Using SevenNet-0 in SevenNet, we search for the biaxial strain in the (110) plane at which SrTe (rock salt) has a mean nearest-neighbour distance of 3.364 Å, to within 0.002 Å. Calculations are available only at -1.2, 0, +1.2 and +2.4 %.

We begin at +2.4 %, which gives 3.374 Å. It is known that stretching a crystal usually moves its atoms apart. As the result was too high, the search moved to +1.2 % and obtained 3.368 Å. The linear estimate from the last two runs places the target near +0.4 %. We run at 0 %, the closest available setting, and obtain 3.364 Å. The run at 0 % gives 3.364 Å, which meets the target of 3.364 Å. The search took three runs.